I sought the biaxial strain in the (001) plane at which the minimum direct gap of K2PtCl6 (Fm-3m) reaches 1.504 eV within 0.008 eV, using PBEsol calculations in Quantum ESPRESSO 7.5. Calculations can be carried out only at the following settings: -2.25, -1.5, -0.75 and 0 %.

The initial calculation at 0 % resulted in 1.670 eV. Starting from an extreme setting gave a value that was too high. With every remaining setting on one side, -1.5 % was tried next, and the result was 1.563 eV. A linear estimate from the last two runs places the target near -2.33 %. I therefore ran at -2.25 %, the closest setting available, and obtained 1.506 eV. This lies within the tolerance around the target of 1.504 eV, so I ended the search after three runs.

All runs described above are collected below in the order in which they were made.

| strain (%) | minimum direct gap (eV) |
|---|---|
| 0 | 1.670 |
| -1.5 | 1.563 |
| -2.25 | 1.506 |